This search runs through 10 crystals of space group I4mm to find an electronic permittivity of 11.79, allowing 0.30. Calculations with PBE+D3(BJ) in VASP are done for one crystal at a time.

For each candidate, the band gap is already available from previous calculations.

| candidate | band gap (eV) |
|---|---|
| Mg3PbO4 | 2.6 |
| LaY3I4O4 | 3.4 |
| MgSnS2 | 1.2 |
| La3YI4O4 | 3.3 |
| YBiTeO2 | 0.9 |
| Bi4BrCl3O4 | 2.5 |
| ZnSn3O4 | 1.3 |
| Bi4Br3ClO4 | 2.2 |
| BiSb3Br4O4 | 1.6 |
| MgSn2PbO4 | 1.7 |

For crystals of space group I4mm, earlier results indicate that the electronic permittivity is mostly lower where the band gap is larger. This serves as a guide.

Starting with LaY3I4O4, the result is 4.95.

Since the value is too low, the search moves to a smaller band gap. MgSnS2, with 1.2 eV, gives 11.67.

This is the crystal sought. The search ends after two runs.